Which strain along [110] under uniaxial stress gives BaZr2PbO6 (P4/mmm) a volume per atom of 14.657 Å³? We accept results within 0.020 Å³. The calculations use VASP with PBEsol. The choice is limited to -3, -1.5, 0, +1.5 and +3 %. A run at a setting in between is not possible.

Our first calculation is at 0 %. It yields 14.471 Å³. With the value too low, and knowing that stretching a crystal usually gives it more volume, we choose +1.5 %. This run gives 14.566 Å³. A linear estimate puts the target at about +2.9 %. We choose the nearest setting, +3 %. The run gives 14.665 Å³. The value matches 14.657 Å³ within the tolerance, and no further run is needed.